The aim is a crystal among 8 crystals that contain sulfur whose effective electron mass is 0.08 mₑ, within 0.01 mₑ. The effective electron mass is obtained with PW91 in FLEUR for one candidate after another. All calculations use crystal structures relaxed previously with PBEsol. Earlier calculations give the band gap for every candidate, as listed below.

| candidate | structure | band gap (eV) |
|---|---|---|
| Cd4TeSeS2 | I-42m | 0.66 |
| BaNa4S2Br2 | P4/mmm | 2.24 |
| MgZnCd2S4 | P3m1 | 1.63 |
| NaBiS2 | R-3m | 1.49 |
| CdS | wurtzite | 1.19 |
| ZnS | zinc blende | 2.19 |
| Li5AgSO2 | P4/mmm | 2.56 |
| SrS | rock salt | 2.43 |

Earlier data on crystals that contain sulfur show that the effective electron mass is mostly larger where the band gap is larger. This holds for crystals that contain sulfur and directs the search. The search starts with NaBiS2, which gives 0.25 mₑ. The result exceeds the target. CdS, whose band gap is smaller at 1.19 eV, follows and gives 0.13 mₑ. The target lies below this value, so Cd4TeSeS2, at a smaller band gap of 0.66 eV, is calculated next: 0.08 mₑ. The crystal matches the target of 0.08 mₑ. The search ends after three runs.